### Matching a target work function among films that contain germanium

The target was a work function of 3.784 eV, within 0.040 eV, among 17 films that contain germanium. Each candidate was calculated separately with r2SCAN in the unnamed plane-wave code.

Earlier calculations had already given the mean nearest-neighbour distance of every candidate. These values were as follows.

```
candidate,crystal structure,film,mean nearest-neighbour distance (Å)
HfCo4Ge6(001),I-42m,12.8 Å,2.340
SiGe4Sn3(100),–,"11 Å, Si at the surface",2.640
CoNi2IrSi2Ge2(001),–,"9 Å, Ir at the surface",2.321
Pd2SiGe(010),Pmc2_1,6.3 Å,2.433
Pt6Si3GeSn2(100),–,"8 Å, Sn at the surface",2.467
NiRuGe2(001),P2_1,4.7 Å,2.433
Ti2Si3Ge(100),C2,8.5 Å,2.526
Al6Ni5Ru5Ge4(110),–,"10 Å, Ge at the surface",2.500
LaNi2Ge2(100),I4/mmm,8.3 Å,2.449
IrGeP(100),Pmn2_1,10.1 Å,2.341
YPt2Ge2(110),P4/nmm,6.3 Å,2.580
Hf2SiGe3(100),–,"8 Å, Si at the surface",2.598
BaAgAuGe2(100),–,"9 Å, Au at the surface",2.735
TiVGe4(110),F222,6.4 Å,2.505
CoNiSi3Ge(11-20),–,"8 Å, Co at the surface",2.321
W2Si3Ge(010),Amm2,4.6 Å,2.535
VMo4Si2Ge(101),I4/mcm,8.6 Å,2.520
```

For films that contain germanium, earlier results showed that the work function was mostly smaller where the mean nearest-neighbour distance was larger. The search made use of this.

The search started with CoNiSi3Ge(11-20), for which the result was 5.021 eV. The value lay above the target. BaAgAuGe2(100), with a larger mean nearest-neighbour distance of 2.735 Å, was calculated next and gave 3.772 eV. This crystal was the one sought, and no further candidates were examined.